Searching among crystals that contain nickel for a target maximum atomic spin moment

Among 11 crystals that contain nickel, we search for one with a maximum atomic spin moment of 2.02 μB within 0.10 μB, calculating each candidate separately with PBEsol in FLEUR MaX-R8.1. The table below lists the density of states near the Fermi level of every candidate, taken from earlier calculations.

```
candidate           DOS within 0.2 eV of the Fermi level (states/eV per atom)
MnCo2Ni4Pt (Pmm2)                                                        1.49
Mn2CoNiGe2 (P-6m2)                                                       0.77
Mn2Ni4HgSi (R-3m)                                                        0.63
CoNi2Pt (R-3m)                                                           1.21
MnFeNi5Pd (P4/mmm)                                                       0.76
CaCoNiAs2 (I-4m2)                                                        0.78
Fe2Ni4PtIr (Pmm2)                                                        1.00
Ni2Au (Immm)                                                             1.63
CoNiRu2 (P3m1)                                                           1.20
MnNiRhSn (F-43m)                                                         0.74
Fe2Ni3Pt3 (Pmmm)                                                         0.84
```

Among crystals that contain nickel, a higher density of states near the Fermi level has mostly come with a smaller maximum atomic spin moment in earlier results. The search used this to decide which candidate to try.

We start with Ni2Au, which gives a maximum atomic spin moment of 0.51 μB. The result is below the target, so we choose a crystal with a lower density of states near the Fermi level, namely CoNiRu2 (1.20 states/eV per atom). It gives 1.45 μB. From a straight line through the last two results, the target should lie at a density of states near the Fermi level of about 0.94 states/eV per atom. Fe2Ni4PtIr, at 1.00 states/eV per atom, is the nearest of those left and gives 2.92 μB. The search ends here without a match. After three runs, the results and the search rule place the density of states near the Fermi level of the wanted crystal between 1.00 states/eV per atom and 1.20 states/eV per atom, but no remaining candidate falls in that interval. CoNiRu2 came closest at 1.45 μB.